**Looking through films with (100) faces for a given ionisation energy**

The goal is an ionisation energy of 5.31 eV, with a tolerance of 0.08 eV, among 12 films with (100) faces. We work through them one by one with PBEsol calculations in VASP. We can start from what earlier calculations tell us, namely the band gap of each candidate:

```
candidate,crystal structure,film,band gap (eV)
AlGaInN3(100),P2_1,14.7 Å,1.460
AlGa4AsP4(100),Imm2,3.9 Å,1.715
Zn3SeS2(100),Imm2,5.8 Å,2.165
Al2InP3(100),I-4m2,4.0 Å,1.842
Pb2SeS(100),P4/nmm,4.2 Å,1.602
Na5Br2Cl3(100),C2/m,4.5 Å,4.655
GaInSb2(100),Pmn2_1,8.9 Å,0.945
Sr4MgZnN4(100),Cmmm,8.1 Å,0.205
Ga3Sb2As(100),Imm2,8.4 Å,0.679
CdO(100),P4_2/mnm,12.2 Å,0.234
TaPO5(100),–,"10 Å, O at the surface",2.467
V2CuO6(100),P-1,6.9 Å,0.430
```

Earlier results for films with (100) faces show that those with a larger band gap mostly have a higher ionisation energy. That gives us a way to choose the next candidate.

For the first run we take Na5Br2Cl3(100) and get 6.53 eV.

We're over the target, so the next candidate should have a smaller band gap. Zn3SeS2(100) has 2.165 eV, and it comes out at 5.87 eV.

The value is above the target, so we move to AlGaInN3(100), with its smaller band gap of 1.460 eV. It gives 5.61 eV.

Fitting a straight line through the last two results gives a band gap near 0.647 eV. We pick Ga3Sb2As(100), at 0.679 eV, the nearest one left, and get 4.68 eV.

The linear estimate says a band gap of about 1.208 eV. The best match left is GaInSb2(100), with 0.945 eV, and it comes out at 4.80 eV.

Think of it as an interval on the number line, from 0.945 eV to 1.460 eV. That's where the band gap ought to be, given the results and the rule behind the search. Every untried candidate lies outside it. The nearest point we actually reached is AlGaInN3(100), at 5.61 eV, so the search ends there.